Of 8 crystals of space group Pmm2, which reaches a minimum direct gap of 1.45 eV (tolerance 0.05 eV)? Each candidate is calculated in turn with LDA in CP2K. The table gives the known mean atomic mass of each candidate.

```
candidate	mean atomic mass (u)
Ga4AsP3	55.8
AlB3As2N2	29.7
In4AsP3	78.4
AlGaB2N4	21.8
MgCdSeS	61.9
SiGe7	67.1
AlInSbAs	84.6
Al4AsP3	34.5
```

Among crystals of space group Pmm2, those with a higher mean atomic mass have mostly had a smaller minimum direct gap in earlier results. The choice follows this trend.

1. Starting with AlInSbAs, the minimum direct gap comes out as 0.27 eV.
2. A lower mean atomic mass should raise the result. Candidate MgCdSeS (61.9 u) gives 1.44 eV.

The target was 1.45 eV, and this crystal meets it. Search stopped after two runs.